**Locating the thickness of a film with (100) faces that gives SrAlGaSe4 (P4/nbm) a chosen electron affinity**

For SrAlGaSe4 (P4/nbm), the question is which thickness of a film with (100) faces gives an electron affinity of 3.641 eV, to within 0.030 eV. It is answered with HISS calculations in the unnamed plane-wave code. Each structure had first been relaxed with HSE06. Runs can be performed only at 3.8, 7.7, 11.5 and 15.3 Å.

Starting at 7.7 Å gives 3.269 eV.
This lies below the target, and one point gives no direction. A second run at 15.3 Å returns 3.646 eV.
That is close enough to 3.641 eV, and the search finishes here.